### Search for a target net spin moment per atom among crystals that contain vanadium

Calculations with revPBE in GPAW were used to find which of 13 crystals that contain vanadium has a net spin moment per atom of 0.08 μB, within 0.01 μB. We calculated one candidate at a time. The geometries come from an earlier relaxation with PBEsol.

The density of states near the Fermi level of each candidate is known from earlier calculations and is listed below.

```
candidate,DOS within 0.2 eV of the Fermi level (states/eV per atom)
VGaGeC (R3m),0.68
ScVAs2 (R-3m),0.94
NbVO4 (Cmmm),0.54
VPt3 (Cu3Au type),1.07
HfVO4 (P4/mmm),0.33
ScV3As5 (P-62m),0.80
VPb2SbO6 (Pmm2),0.29
VPtSi (half-Heusler),0.76
VSn2SbO6 (Pmm2),0.23
Sr2VSbO6 (P4/mmm),0.24
VInO3 (R3c),0.60
ZrVCN (P3m1),0.63
VMnBi2Br2 (Pm),0.60
```

In earlier results for crystals that contain vanadium, crystals whose density of states near the Fermi level is higher mostly have a larger net spin moment per atom. We rely on this trend when selecting candidates.

1. The first candidate was NbVO4, with a net spin moment per atom of 0.31 μB.
2. With the result above the target, we turned to HfVO4, whose density of states near the Fermi level of 0.33 states/eV per atom is lower. It yielded 0.17 μB.
3. The last result exceeded the target. We therefore moved to a lower density of states near the Fermi level and calculated VSn2SbO6 (0.23 states/eV per atom), obtaining 0.08 μB.

It is therefore the crystal that was looked for. The search required three runs.